The aim is to find the biaxial strain in the (100) plane that brings the volume per atom of HfTaC2 (P-4m2) to 15.29 Å³, to within 0.03 Å³. Calculations use PET-OMat-S in UPET 0.3.1. Runs can only be done at -2, -1, 0, +1 and +2 %.

At 0 %, the first result is 14.96 Å³. Next comes +2 %, chosen because stretching a crystal usually gives it more volume and the value so far is too low. This run gives 15.29 Å³. That is close enough to the target of 15.29 Å³, and the search stops here.